### Crystals that contain mercury screened for a given band gap

This search went through 12 crystals that contain mercury to find one with a band gap of 1.26 eV, within 0.06 eV, with the band gap obtained for each candidate in turn from HSE06 calculations in the unnamed code. The geometries came from an earlier relaxation with r2SCAN.

The following table lists the mean atomic mass, already known for each candidate.

| candidate | structure | mean atomic mass (u) |
|---|---|---|
| Cd3HgS4 | P3m1 | 83.26 |
| HgSn3Se4 | R-3m | 109.08 |
| Cu2HgSnSe4 | I-42m | 95.28 |
| Zn2CdHgTe4 | R3m | 119.27 |
| Cd3HgSe4 | P3m1 | 106.71 |
| HgSn5Se6 | C2/m | 105.66 |
| HgTe4S | Pmmn | 123.84 |
| Hg4Te2SeS | P4/mmm | 146.07 |
| HgSO4 | Pmn2_1 | 49.44 |
| Hg2GeSnAs4 | I-4 | 111.53 |
| Zn3Hg3Se2S4 | P3m1 | 90.34 |
| Zn3Hg2SeS4 | R3m | 80.45 |

We used a trend seen in earlier results for crystals that contain mercury: a higher mean atomic mass mostly went with a smaller band gap.

The calculation for the first candidate, HgSn5Se6, gave 0.00 eV.

The value fell short of the target, so the search turned to a crystal with a lower mean atomic mass, Zn3Hg2SeS4 at 80.45 u. The result was 1.28 eV.

This was the crystal we had been looking for, and the search ended there.